**The biaxial strain in the (0001) plane at which ScZnInO4 (R3m) reaches a given minimum direct gap**

Let us ask at what biaxial strain in the (0001) plane the minimum direct gap of ScZnInO4 (R3m) equals 1.71 eV, allowing a tolerance of 0.01 eV. The answer comes from calculations with LDA, made in CP2K. For this question the available settings are 0, +1, +2 and +3 %, and the answer must be drawn from among them.

We begin at +2 % and obtain 1.78 eV. This is too high, and a single run does not tell us in which direction to move, so a second run is made at +1 %. It gives 1.84 eV.

A straight line through the last two runs reaches the target at about +3.2 %. The nearest setting available is +3 %, which gives 1.71 eV. This is close enough to the target, and no further run is needed.

All runs discussed so far are collected in the following table, in the order in which they were carried out.

| strain (%) | minimum direct gap (eV) |
|---|---|
| 2 | 1.78 |
| 1 | 1.84 |
| 3 | 1.71 |